We search 11 crystals that contain germanium for a volume per atom of 9.74 Å³, allowing 0.50 Å³. The volume per atom of each candidate is computed separately with LDA in CP2K.

The table below lists the mean atomic mass of each candidate, which is already known:

```
candidate	structure	mean atomic mass (u)
Si5Ge	Cmc2_1	36
Si5Ge3	P-43m	45
Mg2TiGeO6	R3	27
ZrSi4Ge2C3	R3m	38
Ga4GeO8	C2/m	37
GeC3	P-4m2	27
Ga2GeSb2Te7	P3m1	112
SiGe7	P-43m	67
Si7Ge5	P3m1	47
ZrTiNi2Ge2	P-4m2	67
CdGeH2O4	Pm	31
```

Earlier results for crystals that contain germanium show that those with a higher mean atomic mass mostly have a larger volume per atom. This guides the choice of candidates.

The first candidate is Ga2GeSb2Te7, and its volume per atom comes out as 27.94 Å³. Too high. The next choice is ZrSi4Ge2C3, whose mean atomic mass of 38 u is lower, and its result is 13.71 Å³. Since the value is above the target, we turn to Mg2TiGeO6, with a lower mean atomic mass of 27 u. It returns 9.78 Å³. The result is close enough to 9.74 Å³, and this crystal completes the search.